At which biaxial strain in the (0001) plane does the in-plane stress of Si5Ge3Sn2 (R3m) come to 1.1 GPa, within 0.2 GPa? This is determined here by calculations with PET-OMat-S, carried out in UPET 0.3.1. Runs can be performed at -1.5, -0.75, +0.75 and +1.5 %, and at no settings in between.

The first run, at −1.5 %, gives −2.1 GPa. At this point the result is too low. It is known that more stretching needs more tensile stress. This points the search toward −0.75 %, where the value is −1.0 GPa.

From the last two runs, a linear estimate puts the target at about +0.68 %. The closest setting available is +0.75 %, and there the result is 1.0 GPa. At +0.75 %, the calculation gives 1.0 GPa, which meets the target of 1.1 GPa. In total, three runs were needed.